For Ta2SbAsO8 (P1), the biaxial strain in the (001) plane is sought at which the in-plane stress equals 1.372 GPa within 0.300 GPa. All runs use PBEsol in VASP 6.6.1. Runs exist for -1.5, -0.75, +0.75 and +1.5 % only.

A first calculation at -0.75 % returns -1.319 GPa. It is known that more stretching needs more tensile stress. With the current value too low, the next run uses +0.75 % and yields 1.254 GPa. Here the result is close enough to 1.372 GPa to fall within the tolerance, which ends the search.